Using MACE-MPA-0 in MACE, the volume per atom of Cu3Sn (Pmmn) is calculated at several values of the biaxial strain in the (010) plane until it comes to 14.158 Å³, within 0.020 Å³. Possible runs are restricted to the settings -3.6, -2.4, -1.2 and 0 %.

At 0 % the result is 14.428 Å³.

Current value: too high. Because stretching a crystal usually gives it more volume, the search moves toward −1.2 %. Result: 14.279 Å³.

A linear estimate through the two latest runs points to about −2.2 %. Taking the nearest setting, −2.4 %, we obtain 14.170 Å³.

This is within the tolerance, so the search stops here.